### Selecting a crystal from crystals that contain boron by its elastic constant C13

In this protocol the elastic constant C13 of 11 crystals that contain boron is calculated one crystal after the other with PET-OMAD-S in UPET until one of them reaches 47 GPa within 5 GPa.

The table below gives, for each candidate, the formation energy obtained in earlier calculations.

```
candidate  structure  formation energy (eV/atom)
Al6GaBN8       P-42m                       -1.25
BBiAsP           R3m                        0.29
InBP2          P-4m2                        0.03
In2BP3          P3m1                        0.11
B6Bi            R-3m                        0.16
AlBSbP           R3m                       -0.09
ScB2          P6/mmm                       -0.89
Li4BN2Cl      P4/mmm                       -0.90
AlB5Sb6         P3m1                        0.37
GaInBN3         P3m1                       -0.15
TiNbB4        P6/mmm                       -0.97
```

Since earlier results for crystals that contain boron show a lower elastic constant C13 mostly accompanying a higher formation energy, this relation serves as a guide in the search. As the first candidate we take InBP2. Its elastic constant C13 comes out at 65 GPa. This is too high, so the next candidate should have a higher formation energy. We choose BBiAsP, whose formation energy is 0.29 eV/atom, and obtain 9 GPa. From the last two results on a straight line, the target lies at about 0.11 eV/atom in formation energy. The run on In2BP3 (0.11 eV/atom) gives 51 GPa. The search thus ends with In2BP3, whose value of 51 GPa meets the target within the tolerance. It took three runs.